Using VASP with PBE, we determined which pressure brings the band gap of Zr3Hf2O10 (R-3m) to 3.465 eV, allowing a deviation of 0.004 eV. Runs are available at 0, 2, 4, 6 and 8 GPa and at no other settings.

A calculation at 0 GPa gives a value of 3.398 eV. Since the first run was made at an extreme setting and the value obtained was too low, the remaining settings all lie on one side. Of these, 4 GPa is the next, and it gives 3.443 eV.

A linear estimate based on the last two points places the target near 6.0 GPa. We therefore ran at 6 GPa, the closest setting available, and obtained 3.465 eV. This meets the target within the tolerance, and the search is therefore complete.